Goal: among 11 crystals that contain scandium, find one whose formation energy is -1.560 eV/atom within 0.100 eV/atom. Calculations use PBEsol in Quantum ESPRESSO, one crystal at a time.

The table lists the known mean atomic mass of every candidate.

\begin{tabular}{lrr}
\hline
candidate & structure & mean atomic mass (u) \\
\hline
YSc2GaN4 & Imm2 & 38.1 \\
NaScSn & half-Heusler & 62.2 \\
La2YScO6 & P2\_1/c & 50.8 \\
La2YSc3O9 & P3m1 & 43.0 \\
YScAlN3 & C2/m & 33.8 \\
Sc3Zn2AlO8 & R-3m & 30.0 \\
YScAl2N4 & Pmmm & 30.5 \\
ScZnCdCuS4 & I-4 & 51.8 \\
ScBSb2 & Amm2 & 74.8 \\
ScPdAs & half-Heusler & 75.4 \\
Sc3In5N8 & P-4 & 51.3 \\
\hline
\end{tabular}

For crystals that contain scandium, those with a higher mean atomic mass mostly have a higher formation energy. We use this to choose the next candidate.

The first candidate is ScPdAs. Its formation energy comes out as -1.063 eV/atom. Since the result is too high, the next candidate has a lower mean atomic mass: ScBSb2, at 74.8 u, giving 0.091 eV/atom. This breaks the rule of thumb: ScBSb2 lands further from the target. The mean atomic mass is only a rough guide. The search goes on. Since the result is too high, the next candidate has a lower mean atomic mass: ScZnCdCuS4, at 51.8 u, giving -0.935 eV/atom. From the last two results, a straight line gives about 37.8 u for the mean atomic mass. We take YSc2GaN4 (38.1 u) and get -1.462 eV/atom. That is the crystal we were after. The search ends.